**NbN (NiAs type): minimum optical phonon frequency against biaxial strain in the (0001) plane**

Which biaxial strain in the (0001) plane brings the minimum optical phonon frequency of NbN (NiAs type) to 165.50 cm⁻¹, within 2.00 cm⁻¹? PBEsol calculations in the unnamed code give the answer. Calculations can be done at -0.8, 0, +0.8 and +1.6 % and at no other settings.

The first run, at 0 %, gives 176.25 cm⁻¹. The result is too high. To find the direction, a second run is made at +1.6 %, which gives 160.47 cm⁻¹. Drawing a straight line through the last two results puts the target near +1.09 %. The closest available setting is +0.8 %, which gives 168.70 cm⁻¹. No setting meets the target 165.50 cm⁻¹. The neighbouring settings +0.8 % and +1.6 % bracket it without either result falling within tolerance, and +0.8 % comes closest with 168.70 cm⁻¹. Linear interpolation between them puts the target near +1.11 %.